The search determines the strain along [001] under uniaxial stress at which the mean nearest-neighbour distance of Y3Al2 (P4_2/mnm) reaches 2.9997 Å to within 0.0009 Å, using PBE calculations in VASP. The runs are restricted to -1.2, 0, +1.2 and +2.4 %.

The first run, at 0 %, gives 3.0061 Å. This is too high, and the direction is not yet known, so a second run is made at +1.2 %, giving 3.0016 Å.

The last step went the right way but not far enough, so +2.4 % is next, giving 2.9971 Å. The search finds no suitable setting. Results for +1.2 % and +2.4 %, which are neighbours, bracket 2.9997 Å without either falling within the tolerance. Interpolating linearly between them gives about +1.7 %, while the closest actual setting is +1.2 %, at 3.0016 Å.